## What biaxial strain in the (001) plane gives CuAg2C3S3N3 (Cm) the band gap we are after

At what biaxial strain in the (001) plane does the band gap of CuAg2C3S3N3 (Cm) reach 2.32 eV, to within 0.01 eV? Calculations with r2SCAN+D3(BJ)-ATM in the unnamed code answer the question. The structures used here come from an earlier relaxation with r2SCAN, a different method from the one used for the values. The choice is limited, as the calculations can be carried out only at 0, +1.2, +2.4 and +3.6 %.

The first run, at 0 %, gives 2.38 eV. The search began at an extreme setting, and the result came out too high. That leaves settings on one side only. Trying +1.2 % next gives 2.32 eV. The result is within the tolerance, so the search finishes after two runs.